Finding the share of Mn replaced by W that gives Mn2CoNi (Pmmm) a target density

Question: at which share of Mn replaced by W does the density of Mn2CoNi (Pmmm) come to 12.949 g/cm³, within 0.300 g/cm³? I answer it with LDA calculations in VASP. Runs are possible at 0, 50, 75 and 100 % only.

I begin with 75 % and get 14.626 g/cm³. Too high, direction unknown. I try 0 % and get 9.555 g/cm³. The last two points, joined by a straight line, put the target near 50 %. Closest available: 50 %. It gives 13.142 g/cm³. This is close enough to 12.949 g/cm³. The search ends after three runs.